Finding the biaxial strain in the (100) plane that gives NbRu3O8 (Cmmm) a target density

To find the biaxial strain in the (100) plane at which NbRu3O8 (Cmmm) has a density of 6.70 g/cm³ (within 0.02 g/cm³), I ran a series of PBE calculations in VASP 6.6.1. Runs are possible at -2, -1, 0, +1 and +2 % and at no other settings.

At +1 %, the calculation gives 6.50 g/cm³. Because stretching a crystal usually lowers its density, and the current value is too low, the appropriate next step is -1 %. The run there gives 6.70 g/cm³. That is close enough to the target of 6.70 g/cm³, and the search concludes after two runs.